For SiO2 (P6_422), the band gap depends on biaxial strain in the (0001) plane. The aim is a value of 5.376 eV, within 0.010 eV. The calculations are done with PBE in VASP 6.6.1. The settings at which a calculation may be performed are restricted to 0, +1.5, +3 and +4.5 %.

A first calculation at 0 % gives 5.538 eV. The first run used a setting at one end of the range. Its result was too high. Only settings on one side remain. The next run uses +1.5 %. It gives 5.479 eV.

Draw a straight line through the last two results. It meets the target near +4.1 %. The closest setting is +4.5 %, which gives 5.254 eV. A straight line through the last two runs reaches the target at about +2.9 %. The nearest available setting is +3 %. It gives 5.381 eV. This result is within the tolerance. In total the search used four runs.